Our question: at what strain along [010] under uniaxial stress does the mean nearest-neighbour distance of SrSnO3 (Imma) reach 2.161 Å, within 0.001 Å? We answer it with rigid-ion Morse calculations in LAMMPS 22 Jul 2025. Runs are possible at 0, +1.2, +2.4 and +3.6 %, and at no other setting.

The first run is at 0 %. It gives 2.158 Å. We are too low at the moment. Recall that stretching a crystal usually moves its atoms apart. This points us to +1.2 %, which gives 2.161 Å. This is within the tolerance, and the search ends. In total we made two runs.